The target is a density of 5.241 g/cm³ (within 0.010 g/cm³) for ZnSe (zinc blende). Calculations with PBEsol in Quantum ESPRESSO locate the required biaxial strain in the (110) plane. Runs are available at 0, +1, +2 and +3 % and at no intermediate values.

At 0 %, the initial calculation yields 5.373 g/cm³.

Physical reasoning sets the next step: stretching a crystal usually lowers its density. As the value is too high, the search continues at +1 % and obtains 5.306 g/cm³.

Linear estimation from the last two points suggests about +2.0 %, so +2 % is run next, yielding 5.238 g/cm³.

This value is within the tolerance, and the search stops here after three runs.